Calculations with PBEsol, performed in GPAW 26.7.0, are used to determine the biaxial strain in the (11-20) plane at which In3Ni2 (P-3m1) attains a density of 8.752 g/cm³, to within 0.007 g/cm³. The set of settings at which calculations were possible is limited to 0, +0.5, +1 and +1.5 %.

At +0.5 %, the initial run yields 8.846 g/cm³.

The search has so far produced a value that is too high. As stretching a crystal usually lowers its density, the next run is made at +1.5 %, which returns 8.749 g/cm³.

This value meets the target of 8.752 g/cm³ within the tolerance, so no further runs are required.